The question is at which biaxial strain in the (0001) plane the mean nearest-neighbour distance of AlGa2In3P6 (P3m1) reaches 2.4655 Å, within 0.0010 Å. I answered it with GFN1-xTB calculations in tblite 0.8.0. We can run the calculations at -2.4, -1.2, 0, +1.2 and +2.4 % and at no other setting.

I started at 0 %, which gives 2.4577 Å. So far the value is too low. The next setting follows from the fact that stretching a crystal usually moves its atoms apart, which points to +2.4 %. Its result is 2.4702 Å. The straight line through the two most recent points crosses the target at about +1.5 %. Running at +1.2 %, the nearest option, gives 2.4650 Å. This is close enough to 2.4655 Å, and the search ends after three runs.